Which strain along [1-100] under uniaxial stress puts the density of Nb2W2SeS7 (P3m1) where I want it

Target for Nb2W2SeS7 (P3m1): a density of 6.40 g/cm³, within 0.01 g/cm³. I change the strain along [1-100] under uniaxial stress and calculate each setting with PBE+D3(BJ) in GPAW. My runs have to be done at one of -3, -1.5, 0, +1.5 and +3 %.

I started at -3 % and got 6.61 g/cm³. The current value is too high, and stretching a crystal usually lowers its density. That points me to -1.5 %, which came out at 6.55 g/cm³. The last step went the right way but not far enough, so I went further, to +1.5 %. It gives 6.43 g/cm³. Closer, but not there yet. Going further in the same direction, +3 % gives 6.36 g/cm³. The search ends here. 6.40 g/cm³ lies between what +1.5 % and +3 % give, and there is nothing available between them. Both results are outside tolerance. Closest: +1.5 %, 6.43 g/cm³. Linear estimate for the target: about +2.1 %.

For the record, these are all the runs in the order they were made.

\begin{tabular}{lr}
\hline
strain (\%) & density (g/cm³) \\
\hline
-3 & 6.61 \\
-1.5 & 6.55 \\
1.5 & 6.43 \\
3 & 6.36 \\
\hline
\end{tabular}